Among 12 films that contain gallium, one with an ionisation energy of 5.100 eV, within 0.030 eV, was sought. Candidates were calculated one after another with PBEsol, using VASP 6.6.1.

The mean nearest-neighbour distance of each candidate, known from earlier calculations, was as follows.

| candidate | crystal structure | film | mean nearest-neighbour distance (Å) |
|---|---|---|---|
| AlGa3As2P2(010) | Cm | 7.9 Å | 2.361 |
| Ga3In2As4P(100) | I-4m2 | 4.1 Å | 2.430 |
| GaAl3N4(11-20) | P3m1 | 4.7 Å | 1.835 |
| GaIn2As2P(010) | Imm2 | 8.3 Å | 2.503 |
| GaInP2(11-20) | P3m1 | 10.0 Å | 2.385 |
| GaIn2P3(100) | Imm2 | 8.1 Å | 2.405 |
| Ga2InN3(110) | Cmc2_1 | 9.9 Å | 1.941 |
| AlGa2InSb4(11-20) | P3m1 | 11.0 Å | 2.662 |
| AlGaIn2O6(11-20) | R-3 | 7.9 Å | 1.927 |
| Al3Ga2As3P2(010) | Cm | 5.9 Å | 2.377 |
| Ga3InSbAs3(010) | Cm | 6.3 Å | 2.498 |
| Ga3SbAs2(100) | Imm2 | 6.2 Å | 2.480 |

In earlier results for films that contain gallium, those with a larger mean nearest-neighbour distance tended to have a lower ionisation energy. Candidates were chosen with this in mind. The first candidate was Ga3SbAs2(100), whose ionisation energy came out as 4.862 eV. To raise the value, AlGa3As2P2(010) was calculated next, its mean nearest-neighbour distance being 2.361 Å and thus smaller. The result was 5.262 eV. The straight line through the last two points reached the target at a mean nearest-neighbour distance near 2.409 Å. The next candidate was therefore GaIn2P3(100), whose mean nearest-neighbour distance is 2.405 Å. It gave 5.260 eV. Too high. The search moved to a larger mean nearest-neighbour distance and chose Ga3In2As4P(100), at 2.430 Å, which gave 5.090 eV. The search ended here, since this was the crystal that had been sought.